# Tuning the density of PdPt3Si2Ge2 (Pm) through the strain along [001] under uniaxial stress

Using r2SCAN in VASP, we search for the strain along [001] under uniaxial stress at which the density of PdPt3Si2Ge2 (Pm) equals 11.723 g/cm³ to within 0.004 g/cm³. Here the choice is limited: a run can be performed at -0.8, 0, +0.8 and +1.6 %, and at no other setting.

We begin at 0 %, where the calculation yields 11.784 g/cm³. We know that stretching a crystal usually lowers its density. With the current value too high, this points us toward +1.6 %, and the run there gives 11.724 g/cm³. The result therefore lies close enough to the target of 11.723 g/cm³, and we stop after two runs.